The aim is to find, among 11 crystals that contain gallium, one with a formation energy of -0.5716 eV/atom, within 0.0300 eV/atom. We calculate the formation energy for one candidate at a time with PBE in VASP.

The table below lists the mean nearest-neighbour distance of each candidate, as found in earlier calculations.

\begin{tabular}{lrr}
\hline
candidate & structure & mean nearest-neighbour distance (Å) \\
\hline
GaInS3 & R-3 & 2.4715 \\
GaAg3Pd3Sb & R3m & 2.7303 \\
GaHgTeSe & C2 & 2.6023 \\
YGaN2 & I4\_1/amd & 2.0587 \\
Al4GaP5 & R3m & 2.3829 \\
AlGa2InAsP3 & Cm & 2.4244 \\
GaCd3N & Pm-3m & 2.5190 \\
GaAlN2 & Ima2 & 1.9180 \\
GaIn5AsN5 & Cm & 2.1451 \\
GaInTeS & Pm & 2.5494 \\
AlGa2BiN4 & Pm & 1.9793 \\
\hline
\end{tabular}

For crystals that contain gallium, earlier results point to a rule: a larger mean nearest-neighbour distance usually means a higher formation energy. That guides the choice of candidates.

The first candidate is GaHgTeSe, with a formation energy of -0.1948 eV/atom. Since that is too high, we pick Al4GaP5, whose mean nearest-neighbour distance is smaller at 2.3829 Å. Its result is -0.5885 eV/atom. So this is the crystal we were looking for.